Among 11 crystals that contain titanium, one with a density of 2.559 g/cm³ (within 0.100 g/cm³) is sought. Candidates are calculated one after the other with LAK in VASP.

The known values of mean atomic mass for all candidates are given in the following table.

| candidate | mean atomic mass (u) |
|---|---|
| Ti4TaSiGe6 (P2) | 69.7 |
| Sr2TiBr2N2 (I4/mmm) | 58.7 |
| Hf2Ti2VN5 (R-3m) | 57.4 |
| TiSi2O6 (C2) | 22.2 |
| TiMoSi (half-Heusler) | 57.3 |
| TiTaV2Ge2 (P4mm) | 79.3 |
| CdTiO3 (R-3) | 41.7 |
| TiInNi2 (Heusler) | 70.0 |
| Sr2ZrTiO6 (Fm-3m) | 41.0 |
| TiNiSi (half-Heusler) | 44.9 |
| ZrTiWSi6 (P2) | 54.6 |

Earlier results for crystals that contain titanium indicate that those with a higher mean atomic mass mostly have a higher density, and the choice was guided by this.

Hf2Ti2VN5 was calculated first and gives 9.144 g/cm³. This is too high, so a crystal with a lower mean atomic mass is taken next: Sr2ZrTiO6, with a mean atomic mass of 41.0 u. It gives 5.101 g/cm³. As the result is above the target, TiSi2O6 was chosen next for its lower mean atomic mass (22.2 u). This gives 2.599 g/cm³. The search therefore stops here, since this is the crystal that was sought.